### Effective hole mass across crystals that contain aluminium

There are 10 crystals that contain aluminium to choose from. We want one whose effective hole mass is 0.35 mₑ, to within 0.01 mₑ. The effective hole mass is calculated for each candidate in turn, with GPAW 26.7.0 at the MS2 level. All calculations start from structures relaxed with PBEsol. Earlier calculations give the band gap of each candidate. The table below lists them.

| candidate | structure | band gap (eV) |
|---|---|---|
| Al5InAs6 | P3m1 | 1.2 |
| Al3AsP2 | P3m1 | 1.7 |
| GaAlN2 | P3m1 | 3.1 |
| GaAlAs2 | P3m1 | 1.2 |
| Al2AsP | R3m | 1.7 |
| Al6GaBAs8 | P3m1 | 0.6 |
| GaAlP2 | P3m1 | 1.9 |
| GaAlSb2 | P3m1 | 0.5 |
| YScAlN3 | P3m1 | 0.6 |
| Al2GaInSbAsP2 | Pm | 0.7 |

For crystals that contain aluminium, earlier results link band gap and effective hole mass. A larger band gap usually means a larger effective hole mass. The choice follows that link.

The search begins with GaAlN2, which gives 0.64 mₑ.

This is too high. So we pick a crystal with a smaller band gap: Al5InAs6, at 1.2 eV. It gives 0.29 mₑ.

The result is below the target. The next candidate should have a larger band gap. We take Al3AsP2, whose band gap is 1.7 eV, and get 0.35 mₑ.

This crystal meets the target of 0.35 mₑ within the tolerance. We stop here, after three runs.